**Searching films with (001) faces that contain oxygen for a target electron affinity**

This section looks for a crystal among 8 films with (001) faces that contain oxygen whose electron affinity is 4.41 eV, within 0.10 eV. Candidates are calculated one after another with HSE03 in VASP. All structures were first relaxed with PBEsol, and these relaxed structures were used here.

Each candidate's band gap comes from earlier calculations and is shown in the following table.

| candidate | crystal structure | film | band gap (eV) |
|---|---|---|---|
| SnO2(001) | Pa-3 | 10.2 Å | 1.7 |
| Sr3Cd2O5(001) | – | 13 Å, Cd at the surface | 1.4 |
| TiO2(001) | I4_1/amd | 21.5 Å | 2.6 |
| SrO(001) | – | 13 Å, Sr at the surface | 3.3 |
| ZrHfO4(001) | P2_1/c | 5.4 Å | 4.8 |
| HfO2(001) | rutile | 4.8 Å | 3.6 |
| SnSiO4(001) | P-42_1m | 11.9 Å | 1.4 |
| MgO(001) | rock salt | 8.4 Å | 4.7 |

Among films with (001) faces that contain oxygen, a larger band gap has mostly gone with a smaller electron affinity in earlier results, and the search uses this as a guide.

A first calculation for SnO2(001) yields an electron affinity of 6.51 eV. Too high. The search turns to SrO(001), whose band gap of 3.3 eV is larger, and finds 1.13 eV. A straight line through the last two results puts the target at a band gap of about 2.3 eV. Of the remaining candidates, TiO2(001) comes nearest (2.6 eV), and it gives 4.38 eV. This crystal is the one that was looked for, found after three runs.